The question here is at which biaxial strain in the (001) plane the volume per atom of TiAlPt2 (P4/mmm) reaches 14.34 Å³, within 0.02 Å³. I answered it with PET-MAD-S 1.6 calculations in UPET 0.3.1. The set of possible settings is -3, -2, -1 and 0 %, and no others can be run.

At -2 %, the first run gives 14.49 Å³. So far the result is too high. Since stretching a crystal usually gives it more volume, the next setting should be -3 %. The run with -3 % gives 14.34 Å³. This is within the tolerance. The search is complete.